Screening crystals that contain potassium for a target effective electron mass

The search covers 13 crystals that contain potassium, with the goal of an effective electron mass of 0.37 mₑ within 0.01 mₑ. One candidate at a time is calculated with LDA, run in SIESTA. The calculations start from structures that had previously been relaxed with r2SCAN.

The band gap of each candidate is already known from earlier calculations and is listed in the table below.

```
candidate    structure  band gap (eV)
K2GePbO4            C2           2.76
KBiO2             R-3m           0.84
CsKGe2Br6           Pm           2.94
KNaLi6Pb2O8         P1           1.56
K2TaNbO6         Fm-3m           1.64
K3SbO4           P-43n           2.61
K3SbS4           I-43m           2.07
K3SbCl6          Fm-3m           3.21
K3LiO2           Pn-3m           1.57
K6Si2O7         P2_1/c           3.50
RbKNb2O6        P4/mmm           1.34
K3PCl6           Fm-3m           2.86
KScAg4O4         I-4m2           1.05
```

Among crystals that contain potassium, a larger band gap has mostly gone together with a larger effective electron mass in earlier results, and the search uses this as a guide.

The first calculation, for K3SbO4, yields an effective electron mass of 0.46 mₑ.

The value is above the target. The next candidate therefore has a smaller band gap: K2TaNbO6, at 1.64 eV, gives 0.37 mₑ.

After two runs, the target is reached: K2TaNbO6 gives 0.37 mₑ, close enough to 0.37 mₑ.